We ask at which strain along [0001] under uniaxial stress the mean nearest-neighbour distance of AlInO3 (R3m) reaches 1.955 Å, within 0.001 Å, and answer this with calculations using PBE in Quantum ESPRESSO. Only the settings -0.8, 0, +0.8 and +1.6 % enter the calculations, so the answer must come from among them.

A first run at +1.6 % returns 1.962 Å. The value so far is too high. Since stretching a crystal usually moves its atoms apart, the search moves to 0 %, which gives 1.955 Å. The value now falls within the tolerance, which ends the search after two runs.